## ZrHfN (Cmmm): setting the transverse strain with the strain along [010] under uniaxial stress

We want to find the strain along [010] under uniaxial stress at which ZrHfN (Cmmm) has a transverse strain of -0.205 %, give or take 0.040 %. To find it, we run PBEsol calculations in the unnamed plane-wave code. The available settings are limited to -2, -1, +1 and +2 %.

Starting at +2 %, the result is -0.418 %. Our current value is too low, and a crystal that is stretched in one direction usually shrinks across it. The search therefore moves to +1 %, which gives -0.215 %. This is close enough to the target, and no further runs are needed.